The task is to find which of 12 crystals of two elements has a minimum direct gap of 6.53 eV, to within 0.20 eV. The minimum direct gap is calculated for one candidate at a time with r2SCAN in the unnamed code. For guidance, the mean atomic mass of each candidate, already known, is tabulated below.

```
candidate	mean atomic mass (u)
BP (zinc blende)	21
LiBr (rock salt)	43
Sc2O3 (R-3)	28
HfSe2 (I-42d)	112
Lu2O3 (C2/m)	80
SiO2 (P1)	20
Lu2O3 (R3m)	80
WO3 (ReO3 type)	58
SnO2 (P2_1/c)	50
Sn3N4 (P6_3/m)	59
AlN (NiAs type)	20
SiO2 (P6_522)	20
```

Among crystals of two elements, a higher mean atomic mass has generally gone with a smaller minimum direct gap in earlier results, and the search is steered accordingly. We began with HfSe2, which gives 2.46 eV. This is below the target, so a crystal with a lower mean atomic mass was chosen next: SnO2, whose mean atomic mass is 50 u. It gives 1.21 eV. SnO2 departs from the rule of thumb, its result lying further from the target, so the mean atomic mass alone is an imperfect guide. Next comes SiO2 (P1), chosen for its lower mean atomic mass of 20 u because the last result was too low, and it yields 6.53 eV. The result lies within tolerance of the target of 6.53 eV, so the search closes with this crystal.